### A search among crystals that contain tin for a chosen effective hole mass

In this section I look among 13 crystals that contain tin for one whose effective hole mass is 0.335 mₑ, to within 0.050 mₑ. Each candidate was calculated in turn with LDA, using GPAW. Before these calculations, I relaxed the structures with a different method, rev-vdW-DF2.

For each candidate I already have the band gap from previous calculations, which the following table lists.

```
candidate    structure  band gap (eV)
SnPb2I6           P3m1           1.84
ZrSnS4           P-3m1           0.69
Sn3Se5S           P3m1           0.36
HfSn2SeS5         P3m1           0.51
GeSnF4          P4/nmm           2.74
SnPbO2          Cmc2_1           1.38
CdSnI3Br            Cm           1.54
ZnSn3O4           P4mm           1.18
GeSnPCl         Pmn2_1           0.92
Sn8Te2Se3S3         Pm           0.34
CdSnF4            R-3m           2.05
SnPbBr4           P2/m           1.81
GeSnS2          Cmc2_1           0.70
```

For crystals that contain tin, previous results indicate that the effective hole mass is mostly larger when the band gap is larger. This tells me which candidate to take next.

The search starts with GeSnF4. Its effective hole mass is 1.637 mₑ. As the value is too high, I went on to ZnSn3O4, whose band gap of 1.18 eV is smaller. The calculation gives 0.944 mₑ. This is too high, so I turned to a crystal with a smaller band gap: HfSn2SeS5, whose band gap is 0.51 eV. It gives 0.543 mₑ. Too high. The next choice is therefore Sn8Te2Se3S3, with a smaller band gap of 0.34 eV. Its result is 0.311 mₑ. I stop here, since this crystal meets the target of 0.335 mₑ.